The strain along [0001] under uniaxial stress is sought at which Ga3AlAs4 (P3m1) has a maximum zone-centre phonon frequency without LO shift of 358.34 cm⁻¹ (tolerance 0.90 cm⁻¹). Runs are done with PBEsol in GPAW 26.7.0. Runs can only be made at the following settings: 0, +1.2, +2.4 and +3.6 %.

The first run, at 0 %, gives 363.93 cm⁻¹. With +2.4 %, the next run gives 352.19 cm⁻¹. This follows from the first run, which used the outermost setting and returned a value that was too high, so only one side of the range was left to search.

By a linear estimate the target lies at about +1.1 %. The nearest setting, +1.2 %, is run next and gives 358.24 cm⁻¹. The search ends here, since the result is close enough to the target. Total: three runs.